Screening of films with (001) faces that contain nitrogen for a target minimum direct gap

Which of 13 films with (001) faces that contain nitrogen has a minimum direct gap of 1.1 eV, within 0.1 eV? Candidates were calculated one at a time using PBEsol in VASP.

The mean nearest-neighbour distance of each candidate was already known from earlier calculations and is listed below.

| candidate | crystal structure | film | mean nearest-neighbour distance (Å) |
|---|---|---|---|
| Sc2AlN3(001) | Immm | 18.3 Å | 2.0955 |
| Sc3Ga2N5(001) | C2/m | 19.7 Å | 2.0663 |
| ScAlN2(001) | I4_1/amd | 4.2 Å | 2.0467 |
| CsCNO(001) | Pnma | 11.2 Å | 1.6623 |
| HfMoN2O2(001) | C2/m | 13.0 Å | 1.8770 |
| SiGeN2O(001) | P2_1 | 14.4 Å | 1.7003 |
| Sc3Al2N5(001) | – | 11 Å, Al at the surface | 2.0992 |
| Al3In2N5(001) | – | 10 Å, In at the surface | 2.0281 |
| TaSeN(001) | P2_1/c | 11.2 Å | 2.1662 |
| AlN(001) | rock salt | 10.1 Å | 2.0121 |
| Ta2NbN5(001) | – | 10 Å, Nb at the surface | 1.9489 |
| LuN(001) | rock salt | 7.0 Å | 2.2805 |
| ScN(001) | rock salt | 4.5 Å | 2.1185 |

The choice was guided by earlier results for films with (001) faces that contain nitrogen, among which a larger mean nearest-neighbour distance mostly went with a smaller minimum direct gap.

1. The first candidate was SiGeN2O(001), with a minimum direct gap of 3.0 eV.
2. To bring the value down, a larger mean nearest-neighbour distance was needed. AlN(001), at 2.0121 Å, was calculated and returned 3.4 eV.
3. AlN(001) did not follow the rule of thumb: its result moved away from the target. The mean nearest-neighbour distance alone was therefore not decisive, and further candidates were calculated. With the result too high, the search moved to a larger mean nearest-neighbour distance: TaSeN(001) (2.1662 Å), which gave 0.3 eV.
4. A straight-line estimate through the two latest results pointed to a mean nearest-neighbour distance near 2.1264 Å. Among the candidates left, ScN(001) (2.1185 Å) was closest. Its result was 0.4 eV.
5. Since the value fell short of the target, Al3In2N5(001) was chosen for its smaller mean nearest-neighbour distance of 2.0281 Å. The result was 1.5 eV.
6. A linear estimate from the last two results placed the target near a mean nearest-neighbour distance of 2.0610 Å. The closest remaining candidate, Sc3Ga2N5(001) at 2.0663 Å, returned 1.1 eV.

With 1.1 eV, Sc3Ga2N5(001) was within tolerance, and the search ended after six runs.